For SiGe3O8 (C2/m), we search for the share of Ge replaced by Sn that gives a lattice parameter a of 9.05 Å within 0.02 Å. The runs use PBEsol+D3 in SIESTA 5.4.2. Calculations are available only at 0, 33.3, 66.7 and 100 %.

We start at 33.3 %. This gives 8.79 Å. This falls short of the target. A single run gives no direction. At 66.7 %, the result is 8.84 Å. Still short of the target. A run further on, at 100 %, yields 9.05 Å. The target is reached within the tolerance. In total, three runs were made.